Finding the pressure that gives TiCrN2 (R-3m) the volume per atom we want

To find the pressure at which the volume per atom of TiCrN2 (R-3m) comes to 8.74 Å³ (within 0.01 Å³), I did a series of MACE-MPA-0 calculations with MACE 0.3.16. Runs are possible at 0, 1.5, 3, 4.5 and 6 GPa and at no setting in between.

The run at 3 GPa came first, with 8.79 Å³. With the current value too high, and given that pressure lowers the volume per atom, the sensible next step was 4.5 GPa. It produced 8.74 Å³. With that, the target of 8.74 Å³ is met within the tolerance, and the search is done.